The task is to find, among 11 crystals of space group I-4m2, a crystal whose band gap is 0.88 eV within 0.20 eV. Each candidate is calculated in turn with optB88-vdW, using SIESTA. From earlier calculations, the mean nearest-neighbour distance of each candidate is already known, as listed below.

```
candidate	mean nearest-neighbour distance (Å)
Zn2HgSe2S	2.448
Sc2SnTe4	2.920
TiSnO4	2.005
PbBi2Te4	3.177
Sc2GeTe4	2.918
ZrHfO4	2.077
SnSb	3.167
Hf2SiGeO8	1.779
RbMg2AsS	2.616
Zn5TeSe2S2	2.466
Sc2AsPO8	1.733
```

In earlier results for crystals of space group I-4m2, those with a larger mean nearest-neighbour distance have mostly had a smaller band gap, so we choose candidates with this in mind. The first candidate is Sc2SnTe4, whose band gap comes out at 0.31 eV. That is too low, so we turn to a crystal with a smaller mean nearest-neighbour distance: RbMg2AsS, whose mean nearest-neighbour distance is 2.616 Å. It gives 0.92 eV. This is the crystal we were looking for, so the search ends here.